### Searching among films with (11-20) faces for a target ionisation energy

Here the search runs over 14 films with (11-20) faces, seeking an ionisation energy of 4.260 eV within 0.090 eV. We compute one candidate at a time, with HSE06 in the unnamed plane-wave code. Before these calculations, the structures were relaxed using PBEsol, which is not the method used for the values here.

The following table collects the band gap of the candidates, as found in earlier calculations.

```json
[
  {"candidate": "GaIn3N4(11-20)", "crystal structure": "R3m", "film": "6.9 Å", "band gap (eV)": 1.571},
  {"candidate": "HfTiCo2Sb2(11-20)", "crystal structure": "R3m", "film": "6.3 Å", "band gap (eV)": 0.522},
  {"candidate": "Zn4HgTe2Se3(11-20)", "crystal structure": "R3m", "film": "8.3 Å", "band gap (eV)": 2.225},
  {"candidate": "Y2ScGaN4(11-20)", "crystal structure": "R3m", "film": "4.9 Å", "band gap (eV)": 1.651},
  {"candidate": "Cd5TeSeS3(11-20)", "crystal structure": "R3m", "film": "8.5 Å", "band gap (eV)": 2.274},
  {"candidate": "CdPbSeS(11-20)", "crystal structure": "R3m", "film": "8.3 Å", "band gap (eV)": 2.421},
  {"candidate": "ZnHgTeSe(11-20)", "crystal structure": "R3m", "film": "4.3 Å", "band gap (eV)": 2.412},
  {"candidate": "Gd2O3(11-20)", "crystal structure": "P-3m1", "film": "5.6 Å", "band gap (eV)": 3.015},
  {"candidate": "La2MgHfO6(11-20)", "crystal structure": "–", "film": "11 Å, O at the surface", "band gap (eV)": 5.180},
  {"candidate": "HfSiC2(11-20)", "crystal structure": "–", "film": "10 Å, Hf at the surface", "band gap (eV)": 1.485},
  {"candidate": "CoAgO2(11-20)", "crystal structure": "P6_3/mmc", "film": "7.1 Å", "band gap (eV)": 1.806},
  {"candidate": "Si2Ge(11-20)", "crystal structure": "P3m1", "film": "7.8 Å, H-capped", "band gap (eV)": 1.846},
  {"candidate": "Mg2ZnO3(11-20)", "crystal structure": "P-3m1", "film": "4.5 Å", "band gap (eV)": 1.920},
  {"candidate": "AlInSbAs(11-20)", "crystal structure": "P3m1", "film": "13.0 Å", "band gap (eV)": 1.442}
]
```

Earlier results for films with (11-20) faces show that those with a larger band gap mostly have a higher ionisation energy. This guides the choice of the next candidate.

For the first candidate, CdPbSeS(11-20), the calculation gives 5.699 eV. The result lies above the target. We therefore move to AlInSbAs(11-20), with a smaller band gap of 1.442 eV, and obtain 5.288 eV. Too high. The next candidate, HfTiCo2Sb2(11-20), has a smaller band gap (0.522 eV) and gives 4.299 eV. The search is therefore over: this crystal meets the requirement.